Sought: the pressure that gives Ga3PN2 (P6_3mc) a lattice parameter c of 16.7207 Å, within 0.0100 Å. All runs were made with PBEsol in VASP 6.6.1. No settings other than 0, 1.5, 3 and 6 GPa were considered in the calculations.

The first run, at 0 GPa, gives 16.9252 Å. The next run used 3 GPa, which gave 16.8213 Å. This setting was chosen on the side indicated by physics, since pressure usually shortens the lattice parameters and the preceding value was too high. A straight line through the last two runs reaches the target at about 5.9 GPa. The nearest available setting is 6 GPa, which gives 16.7265 Å. This value lies within the tolerance, so the search was concluded after three runs.